Which of 11 crystals that contain zirconium has a formation energy of -0.6197 eV/atom, within 0.1000 eV/atom? Candidates are calculated one after another with r2SCAN, run in VASP.

Values of mean nearest-neighbour distance from earlier calculations are given for each candidate in the table below.

```
candidate           mean nearest-neighbour distance (Å)
Zr2Ti3N5 (C2/m)                                   2.139
Zr2HfTa5Si4 (Cmm2)                                2.649
ZrHfO4 (I-4m2)                                    2.062
ZrHf2W2N5 (Imm2)                                  2.193
ZrHf4N5 (Immm)                                    2.244
Ca2ZrRuO6 (P4/mmm)                                2.137
ZrNbPb2O6 (Fm-3m)                                 2.199
Zr2Al (P6_3/mmc)                                  2.874
ZrMoN2 (P4/nmm)                                   2.197
ZrTaInC (P-6m2)                                   2.444
BaSc2ZrO6 (P4/mmm)                                2.146
```

The choice was guided by earlier results for crystals that contain zirconium: where the mean nearest-neighbour distance is larger, the formation energy is mostly higher as well.

For ZrHfO4, taken first, the formation energy is -3.8268 eV/atom.

Since the last value falls short of the target, a candidate with a larger mean nearest-neighbour distance is chosen. Zr2Al (2.874 Å) gives -0.4037 eV/atom.

The value lies above the target. A smaller mean nearest-neighbour distance is therefore sought, and Zr2HfTa5Si4, at 2.649 Å, gives -0.6610 eV/atom.

This crystal matches the target, so the search is stopped. Total: three runs.